The task is to find, among 8 crystals with the half-Heusler structure that contain silicon, one with a volume per atom of 16.921 Å³ ± 0.200 Å³. Candidates are calculated one by one with SevenNet-l3i5 in SevenNet 0.13.0.

The mean atomic mass of each candidate is listed below. These values are already known.

| candidate | mean atomic mass (u) |
|---|---|
| MnAgSi | 63.6 |
| CdPtSi | 111.9 |
| PdPtSi | 109.9 |
| NbCoSi | 60.0 |
| TiNiSi | 44.9 |
| HgPtSi | 141.3 |
| ZnPtSi | 96.2 |
| HfRuSi | 102.5 |

Earlier results on crystals with the half-Heusler structure that contain silicon give a trend. Where the mean atomic mass is higher, the volume per atom is mostly larger. The choice of candidate follows it.

The first calculation, for NbCoSi, gives 15.149 Å³.

The value is too low. So the next pick is ZnPtSi, whose mean atomic mass is higher, at 96.2 u. It gives 16.956 Å³.

This crystal meets the target of 16.921 Å³. The search stops here.